The task is to find the pressure at which the lattice parameter b of In8SiGeO16 (P-1) reaches 6.510 Å, within 0.010 Å. This is answered by calculations with PBEsol in VASP 6.6.1. A run may be performed at each of the settings 0, 2, 4 and 6 GPa, but at no other setting.

The initial calculation at 0 GPa yields 6.709 Å.

It is known that pressure usually shortens the lattice parameters. As the value so far is too high, the next setting lies on the side this indicates, and the run at 4 GPa gives 6.508 Å. The result agrees with the target of 6.510 Å within the tolerance, so the search is complete after two runs.